We want the share of S replaced by Se that brings the density of PtSn3S8 (R-3m) to 5.107 g/cm³, with a tolerance of 0.070 g/cm³. To find it, we run calculations with PET-OMat-S in UPET at several settings. For this exercise, a calculation can be done at 0, 25, 50, 87.5 and 100 %, but not in between or beyond these values.

The first run, at 100 %, gives 6.021 g/cm³. We began at one end of the range and got a value above the target. The search can only continue in one direction now. Trying 87.5 % gives 5.878 g/cm³. The last two runs define a straight line that meets the target at around 20 %. At 25 %, the closest setting, we get 5.071 g/cm³. This is within the tolerance, so the search ends here.